Identifying a crystal of suitable mean nearest-neighbour distance among crystals of space group P2/m

The task is to identify which of 11 crystals of space group P2/m reaches a mean nearest-neighbour distance of 2.193 Å within 0.020 Å. Calculations with PET-OMat-S in UPET treat one candidate at a time.

The table below lists each candidate together with its mean atomic mass, which is known beforehand.

| candidate | mean atomic mass (u) |
|---|---|
| TiCrMo2N4 | 43.47 |
| ScAlIn2N4 | 44.70 |
| HfNb7N8 | 58.81 |
| CoNiPt | 104.24 |
| TiTaAg2 | 111.14 |
| Sc4FeCo3Rh4 | 68.68 |
| Co2PdPbO4 | 61.94 |
| Sc2AlGa3N6 | 34.18 |
| ZrHf5N6 | 88.98 |
| Ru3WO8 | 51.25 |
| CrFeB8 | 19.43 |

The choice of candidates is guided by earlier results for crystals of space group P2/m, in which a higher mean atomic mass mostly coincides with a larger mean nearest-neighbour distance.

The first candidate is CrFeB8, with a mean nearest-neighbour distance of 1.784 Å.

Because the result is too low, HfNb7N8 is calculated next. Its mean atomic mass of 58.81 u is higher, and it yields 2.191 Å.

This crystal matches the target 2.193 Å, so the search stops here after two runs.